Using LAK in VASP 6.6.1, we look for the strain along [100] under uniaxial stress at which the minimum direct gap of Sr2ScNbO6 (I4/m) equals 3.607 eV to within 0.001 eV. Keep in mind that calculations are available only at -1.5, 0, +1.5 and +3 %, so the answer has to be one of these settings.

The first run, at 0 %, gives 3.605 eV. Since the result lies below the target and a single run shows no trend, we add a run at +1.5 %. It gives 3.542 eV. Moving away from the target tells us to reverse. A run at -1.5 % yields 3.607 eV. This is within the tolerance, so the search stops here.

The following table gathers every run from the steps above, in the order they were made.

```
strain (%)  minimum direct gap (eV)
0                             3.605
1.5                           3.542
-1.5                          3.607
```